## Screening crystals with the rock-salt structure for a target band gap

Target: a band gap of 5.98 eV, within 0.20 eV. Candidates: 8 crystals with the rock-salt structure. Method: HSE06 in VASP, one candidate per run. For each candidate, the mean nearest-neighbour distance is known from earlier calculations. The values are as follows.

```
candidate  mean nearest-neighbour distance (Å)
SrO                                      2.583
YSe                                      2.866
GaAs                                     2.664
YN                                       2.439
YSb                                      3.094
GaN                                      2.108
GaP                                      2.555
AlN                                      2.015
```

For crystals with the rock-salt structure, mean nearest-neighbour distance and band gap mostly move in opposite directions in earlier results. A larger mean nearest-neighbour distance therefore suggests a smaller band gap.

We start with YSb. It gives 0.00 eV. Since this is too low, a crystal with a smaller mean nearest-neighbour distance is taken next: AlN, with a mean nearest-neighbour distance of 2.015 Å, which gives 6.09 eV. This is the crystal sought. In total, two runs were made.